Calculations with PBEsol, performed in VASP 6.6.1, are used to determine the strain along [010] under uniaxial stress at which the volume per atom of Li3FeN2 (Ibam) equals 8.72 Å³ to within 0.02 Å³. Calculations are available only at the following settings: -2.4, -1.2, 0, +1.2 and +2.4 %.

The first run, at 0 %, gives 8.58 Å³. The result up to this point is too low. Given that stretching a crystal usually gives it more volume, the setting +2.4 % is examined next. It gives 8.76 Å³. The target lies between the results at 0 % and +2.4 %, so the next run is made at +1.2 %, between the two. It gives 8.67 Å³. The search ends without a setting that satisfies the tolerance. Between the neighbouring settings +1.2 % and +2.4 % the result passes the target of 8.72 Å³, but neither is close enough. The best available is +2.4 %, at 8.76 Å³. Linear interpolation places the target at about +1.9 %.

The following table summarises all runs in the sequence in which they were performed.

\begin{tabular}{lr}
\hline
strain (\%) & volume per atom (Å³) \\
\hline
0 & 8.58 \\
2.4 & 8.76 \\
1.2 & 8.67 \\
\hline
\end{tabular}